**A target band gap among crystals that contain nitrogen**

Among 15 crystals that contain nitrogen, we search for one with a band gap of 5.7 eV within 0.2 eV, calculating each candidate separately with HSEsol in VASP. The calculations used crystal structures that had been relaxed beforehand with PBEsol. Each candidate's mean atomic mass is known in advance and is given in the following table.

| candidate | structure | mean atomic mass (u) |
|---|---|---|
| Sc3AlInN5 | Imm2 | 34.7 |
| Sc5BN6 | P3m1 | 26.6 |
| Ga2InN3 | P-3m1 | 49.4 |
| Sc6InBiN8 | C2/m | 44.1 |
| Hf3Si3N8 | P-6 | 52.3 |
| Ga3SbPN | P3m1 | 62.7 |
| Na3V6N11 | P4bm | 26.4 |
| Sc3Al2N5 | R-3m | 25.9 |
| AlB2N3 | Cmc2_1 | 15.1 |
| SrCuN | P6_3/mmc | 55.1 |
| Al3InN4 | P3m1 | 31.5 |
| ScN | zinc blende | 29.5 |
| Si3N4 | P6_3/m | 20.0 |
| In4PN3 | P-43m | 66.5 |
| Hf3Ti2WN6 | Pm | 74.9 |

For crystals that contain nitrogen, earlier results show that a higher mean atomic mass mostly goes with a smaller band gap, and the choice of candidates followed this trend.

1. The first calculation, for In4PN3, gives 0.0 eV.
2. The result is below the target, so we choose a crystal with a lower mean atomic mass, namely AlB2N3 (15.1 u). It gives 6.2 eV.
3. A linear estimate from the last two results points to a mean atomic mass of about 19.2 u. The closest remaining candidate is Si3N4, with 20.0 u, which gives 5.7 eV.

The result matches the target of 5.7 eV within the tolerance, so this crystal is the one sought.